# Selecting, from crystals that contain sodium, a crystal of given band gap

Which of 10 crystals that contain sodium has a band gap of 1.80 eV, within a tolerance of 0.10 eV? To answer this, the band gap of individual candidates is calculated in turn with PBE in SIESTA 5.4.2.

Earlier calculations provide the mean nearest-neighbour distance for every candidate. These values are collected below.

| candidate | mean nearest-neighbour distance (Å) |
|---|---|
| Na2LiTlF6 (Fm-3m) | 2.200 |
| Na6ZnTl2 (C2/m) | 3.063 |
| KNa3 (Fm-3m) | 3.832 |
| NaAgPdH4 (P4/nmm) | 1.888 |
| Na3NbS4 (I-43m) | 2.545 |
| NaLi2Si (I4/mmm) | 2.830 |
| NaVS2 (P-3m1) | 2.569 |
| NaCuO (half-Heusler) | 2.324 |
| Na2WO4 (spinel) | 1.986 |
| NaCuH2S2 (Pccm) | 1.791 |

The choice of candidates draws on earlier results for crystals that contain sodium, which indicate that a larger mean nearest-neighbour distance mostly goes together with a smaller band gap.

As the first candidate, KNa3 is calculated, yielding a band gap of 0.00 eV. To raise the result, a candidate with a smaller mean nearest-neighbour distance is selected, namely Na6ZnTl2 (3.063 Å). It yields 0.00 eV. Since the result falls short of the target, the next candidate is chosen with a smaller mean nearest-neighbour distance. This is NaCuO, with a mean nearest-neighbour distance of 2.324 Å, and its calculation yields 0.00 eV. This value is too low, so a crystal with a smaller mean nearest-neighbour distance is considered next: NaCuH2S2, whose mean nearest-neighbour distance is 1.791 Å. It gives 1.75 eV. This crystal is therefore the one that was sought, and the search ends after four runs.